At what share of S replaced by Se does the mean nearest-neighbour distance of MgS (rock salt) reach 2.69 Å, within 0.01 Å? Calculations with LDA in SIESTA 5.4.2 answer this question. Runs are possible at 0, 62.5, 75 and 100 % and at no other setting.

We begin at 62.5 %. The result is 2.65 Å. This is too low. One run does not show which way to go, so a second run follows at 0 %. It gives 2.58 Å.

By a linear estimate, the target lies at about 98 %. The closest setting we can use is 100 %, which gives 2.72 Å. A straight line through the last two runs reaches the target at about 79 %. The nearest available setting is 75 %, and it gives 2.69 Å. This lies within the tolerance. The search ends here.